So we have 10 crystals that contain calcium to pick from. Target band gap: 0.9 eV, tolerance 0.2 eV. Calculations are PBEsol in Quantum ESPRESSO, one crystal at a time.

Each candidate has a known mean nearest-neighbour distance from earlier calculations. They are listed below.

```json
[
  {"candidate": "CaHCl (P6_3/mmc)", "mean nearest-neighbour distance (Å)": 2.44},
  {"candidate": "CaSn2Sb2 (P-3m1)", "mean nearest-neighbour distance (Å)": 3.07},
  {"candidate": "CaZrCd4Sb4 (P2/m)", "mean nearest-neighbour distance (Å)": 2.92},
  {"candidate": "Ca2TiNbO6 (Pmm2)", "mean nearest-neighbour distance (Å)": 2.04},
  {"candidate": "CaNi4Si2Pb (P-6m2)", "mean nearest-neighbour distance (Å)": 2.45},
  {"candidate": "Ba2CaB2O6 (R-3m)", "mean nearest-neighbour distance (Å)": 1.73},
  {"candidate": "CaMgCuO3 (Imm2)", "mean nearest-neighbour distance (Å)": 1.97},
  {"candidate": "CaH12Br2O6 (P321)", "mean nearest-neighbour distance (Å)": 1.19},
  {"candidate": "BaCaSb4O12 (P-31m)", "mean nearest-neighbour distance (Å)": 2.07},
  {"candidate": "SrCaO4 (I422)", "mean nearest-neighbour distance (Å)": 1.84}
]
```

For crystals that contain calcium, a larger mean nearest-neighbour distance mostly goes with a smaller band gap. That is what earlier results show. So it guides our choice.

The first run is CaMgCuO3, and it gives 0.0 eV. The value is too low, so we move to a smaller mean nearest-neighbour distance. We take Ba2CaB2O6 (1.73 Å) and get 4.3 eV. A linear estimate from the last two results says: mean nearest-neighbour distance near 1.92 Å. The nearest candidate left is SrCaO4, with 1.84 Å. Result: 2.6 eV. Here is where the search stands after three runs. Going by the results and the rule that guided us, the crystal we want should have a mean nearest-neighbour distance between 1.84 Å and 1.97 Å. No candidate left to try sits in that window. The closest result was for CaMgCuO3, with 0.0 eV.